This search asks which of 13 crystals that contain tin has a formation energy of 0.50 eV/atom to within 0.10 eV/atom. Candidates are calculated one by one with revPBE, using SIESTA 5.4.2.

Earlier calculations give the mean nearest-neighbour distance for every candidate, as listed here.

| candidate | mean nearest-neighbour distance (Å) |
|---|---|
| Ni3CuAu2Sn6 (P-3m1) | 2.64 |
| SiSn (rock salt) | 2.86 |
| PdSn4 (Ccce) | 2.86 |
| InAg6Sn (P4/mmm) | 3.02 |
| MgSnP2 (P3m1) | 2.54 |
| Ti2SnPb3O9 (Cmmm) | 2.13 |
| Ba2TiSnO6 (Fm-3m) | 2.21 |
| SiSn (wurtzite) | 2.65 |
| InAu6Sn (P4/mmm) | 3.02 |
| Sr2ZrSnO6 (P4/mmm) | 2.25 |
| SiSn (NiAs type) | 2.88 |
| La5Sn3 (P6_3/mcm) | 3.34 |
| Ba2ZrSnO6 (P4/mmm) | 2.29 |

The choice is guided by a trend seen in earlier results for crystals that contain tin: a larger mean nearest-neighbour distance mostly means a higher formation energy.

The search begins with Ti2SnPb3O9. Its calculated formation energy is −1.87 eV/atom. This is too low, so we go to a crystal with a larger mean nearest-neighbour distance: SiSn (rock salt), whose mean nearest-neighbour distance is 2.86 Å. It gives 0.38 eV/atom. A linear estimate from the last two results places the target near a mean nearest-neighbour distance of 2.90 Å. The closest remaining candidate is SiSn (NiAs type), with 2.88 Å. It gives 0.44 eV/atom. The search ends here, since this crystal is the one sought.